We ask at which share of Sb replaced by As the band gap of AlGaInSb3 (Imm2) reaches 0.861 eV, within 0.006 eV. We answer this with HSE06@PBE calculations in GPAW. Before computing these properties, we relaxed each structure with PBEsol. Calculations are available only at 0, 33.3, 66.7, 83.3 and 100 %.

At 83.3 %, the first calculation yields 0.957 eV. The result lies above the target. A second run at 33.3 % is needed to find the direction. It yields 0.844 eV.

The results at 33.3 % and 83.3 % bracket the target. The next run uses 66.7 %, between the two. This yields 0.860 eV. The target, 0.861 eV, is thus met within the tolerance. In total the search took three runs.